# Locating the pressure at which ZnAlGaS4 (I-4) attains a given volume per atom

At which pressure does the volume per atom of ZnAlGaS4 (I-4) come to 19.995 Å³, within 0.040 Å³? This was determined from PBEsol calculations performed in VASP. Runs are available at 0, 0.5, 1 and 2 GPa and at no other settings.

The search started at 0 GPa, where the value obtained was 20.371 Å³. It is known that pressure lowers the volume per atom. With the current value too high, the search moved to 0.5 GPa, where the result was 20.165 Å³. From a linear estimate through the last two runs, the target should be reached at roughly 0.91 GPa. At 1 GPa, the closest accessible setting, the value was 19.969 Å³. The result is within the tolerance, and no further runs were needed. In total the search took three runs.